To find where the volume per atom of Al3Tl3SbAs2P3 (P31m) comes to 25.0 Å³, within 0.1 Å³, we vary the pressure and calculate each setting with PBEsol in GPAW 26.7.0. Only the settings 0, 2, 4 and 8 GPa are available for calculation.

The first run, at 4 GPa, gives 24.3 Å³. The value so far is too low. Since pressure lowers the volume per atom, the next run moves to 0 GPa, which gives 25.8 Å³. Drawing a straight line through the two latest points puts the target near 2.1 GPa. At 2 GPa, the nearest setting we can use, the value is 25.0 Å³. The value falls inside the tolerance around the target, which ends the search after three runs.